The search covers 16 crystals of four elements and looks for a transverse speed of sound of 1.90 km/s ± 0.10 km/s. Each candidate gets its own SevenNet-0 calculation in SevenNet.

Earlier calculations give the mean nearest-neighbour distance of each candidate:

\begin{tabular}{lrr}
\hline
candidate & structure & mean nearest-neighbour distance (Å) \\
\hline
Ni2PdIrGe4 & Pm & 2.4120 \\
SiGeSnO6 & P1 & 1.7132 \\
HfCd2SiN4 & Pc & 1.9650 \\
Ba2SiN2Cl2 & C2/m & 2.3987 \\
ScAlIn2N4 & Cmmm & 2.2213 \\
HfTi2WO8 & C2/m & 2.0026 \\
Ca2TiMnO6 & Fm-3m & 2.0653 \\
ZnCd3Te3Se & R3m & 2.6679 \\
Sc2GaInSe6 & R3 & 2.6562 \\
La2SnPbO6 & R-3 & 2.2086 \\
NbCo3Rh3W & P-4m2 & 2.6274 \\
Lu2AlGaO6 & C2/m & 1.9887 \\
YSc4InN6 & C2/m & 2.2544 \\
Al2Ga4Sb3P3 & P-4m2 & 2.4735 \\
Ni3Ag2PdSn2 & Pm & 2.6765 \\
CaInAsO & P6\_3mc & 2.3098 \\
\hline
\end{tabular}

In crystals of four elements, a larger mean nearest-neighbour distance usually comes with a lower transverse speed of sound, according to earlier results. The search relies on this.

The candidate La2SnPbO6 goes first and gives 2.25 km/s. The result exceeds the target. We move to a larger mean nearest-neighbour distance and pick CaInAsO (2.3098 Å), which gives 2.20 km/s. That is too high, so the next candidate has a larger mean nearest-neighbour distance: Ba2SiN2Cl2, at 2.3987 Å. It gives 1.71 km/s. After three runs, no candidate remains in the expected range. Judging by the results and the rule behind the search, the wanted crystal should have a mean nearest-neighbour distance between 2.3098 Å and 2.3987 Å. No untried crystal lies there. The closest result comes from Ba2SiN2Cl2, with 1.71 km/s.